The question here is what biaxial strain in the (0001) plane brings the density of states near the Fermi level of HfReSe2S2 (P-6m2) to 0.465 states/eV per atom, to within 0.006 states/eV per atom. Calculations with PBE+D3(BJ) in GPAW answer it. The settings we could run are -2.4, -1.2, 0, +1.2 and +2.4 %. Nothing in between was computed.

Run 1 at 0 % comes out at 0.431 states/eV per atom. Below target. To see which way to go, the next run is at -2.4 %, with 0.532 states/eV per atom. A linear estimate gives about -0.8 %. The closest available setting is -1.2 %, with 0.467 states/eV per atom. That meets the target of 0.465 states/eV per atom within the tolerance. The search is finished.

For reference, these are all the runs from this search, in the order they were carried out.

| strain (%) | DOS within 0.2 eV of the Fermi level (states/eV per atom) |
|---|---|
| 0 | 0.431 |
| -2.4 | 0.532 |
| -1.2 | 0.467 |